Using PBEsol in VASP 6.6.1, candidates among 12 crystals that contain gallium are calculated one by one until one has a Debye temperature within 20.0 K of 411.3 K.

Each candidate's mean atomic mass is listed here:

| candidate | mean atomic mass (u) |
|---|---|
| AlGa3SbP3 (P3m1) | 56.35 |
| GaSiO3 (P-31m) | 29.16 |
| AlGaBP3 (P3m1) | 33.41 |
| ScGa3N4 (Cm) | 38.77 |
| GaIn2P3 (I-4m2) | 65.38 |
| Ga4SeS3 (Pm) | 56.76 |
| GaAlN2 (I-42d) | 31.18 |
| GaAlAs2 (P3m1) | 61.64 |
| Ga3AsP2 (I-4m2) | 57.67 |
| Ga3BAs4 (P-43m) | 64.96 |
| GaIn2Sb2P (I-4m2) | 95.64 |
| Ga3AsPN (Imm2) | 54.85 |

For crystals that contain gallium, earlier results suggest that a higher mean atomic mass mostly comes with a lower Debye temperature. The candidates are picked with this in mind. Starting with AlGa3SbP3, the result is 345.4 K. That is too low, so a crystal with a lower mean atomic mass comes next: Ga3AsPN, with a mean atomic mass of 54.85 u. It gives 410.4 K. Match found. The search is complete after two runs.